Which of 9 crystals of space group Pnma has a band gap of 2.9 eV, within 0.1 eV? To answer this, candidates are calculated one after another with LDA in the unnamed code.

Values of formation energy from earlier calculations are collected for all candidates in the following table.

| candidate | formation energy (eV/atom) |
|---|---|
| Sm2S3 | -2.068 |
| Sm2Te3 | -1.371 |
| LiMoPO5 | -2.384 |
| BaCl2 | -2.823 |
| LiTiPO5 | -2.953 |
| CaCo2O4 | -1.983 |
| NiGe | -0.386 |
| LiGePO5 | -2.377 |
| BaI2 | -2.202 |

Earlier results for crystals of space group Pnma show that those with a higher formation energy mostly have a smaller band gap. This was used to guide the choice of the next candidate.

We start with LiGePO5, which gives a band gap of 3.6 eV. Since the value is too high, the next candidate is CaCo2O4, with a higher formation energy of -1.983 eV/atom. Its result is 0.4 eV. A linear estimate from the last two results points to a formation energy of about -2.291 eV/atom. The closest remaining candidate is BaI2, with -2.202 eV/atom, which gives 2.9 eV. This crystal meets the target within the tolerance, which ended the search after three runs.